# Finding the biaxial strain in its plane at which WMoS4 (single layer) reaches a target band gap

Which biaxial strain in its plane gives WMoS4 (single layer) a band gap of 1.369 eV? We accept results within 0.040 eV. The calculations use GPAW 26.7.0 with HSE06@PBE. The atomic positions and cells had been relaxed with PBE before these runs. The available settings are 0, +1, +2 and +4 %. Runs at any other setting are not possible.

The first setting is 0 %. It gives 2.288 eV. The first run used the setting at one end of the range, and its result was too high. Only settings on one side remain. The next run uses +2 % and gives 1.841 eV. We draw a straight line through the last two results. It meets the target near +4.1 %. We run at +4 %, the closest setting, and get 1.395 eV. The result lies within the tolerance of the target value. We stop.

Each run is shown below, in the order in which it was made.

```
strain (%)  band gap (eV)
0                   2.288
2                   1.841
4                   1.395
```